Task: find which of 13 crystals of three elements has a volume per atom of 44.944 Å³, within 1.000 Å³. The volume per atom is calculated for one candidate at a time, with HSE06 in VASP 6.6.1.

The mean atomic mass of each candidate is already known:

| candidate | mean atomic mass (u) |
|---|---|
| CaPbF4 (P4/mmm) | 53.88 |
| BaBiO3 (R-3) | 78.86 |
| Ga2TeSe (Ima2) | 86.50 |
| V2Zn2O7 (C2/m) | 31.33 |
| YCuO2 (P6_3/mmc) | 46.11 |
| NaNbO3 (P4mm) | 32.78 |
| LuYN2 (P-3m1) | 72.97 |
| MgSnAs2 (I-42d) | 73.21 |
| CsCaI3 (Cmcm) | 110.74 |
| Cs3TeF (Pm-3m) | 109.07 |
| TiIrAs (half-Heusler) | 105.00 |
| Rb2PtCl6 (Fm-3m) | 64.30 |
| Li4BrN (R-3m) | 20.28 |

Guide for the choice: among crystals of three elements, a higher mean atomic mass has mostly come with a larger volume per atom in earlier results.

We start with NaNbO3. Result: 12.339 Å³. The value falls short. A crystal with a higher mean atomic mass should help. CsCaI3, at 110.74 u, gives 45.581 Å³. The target was 44.944 Å³. This crystal meets it, so the search stops.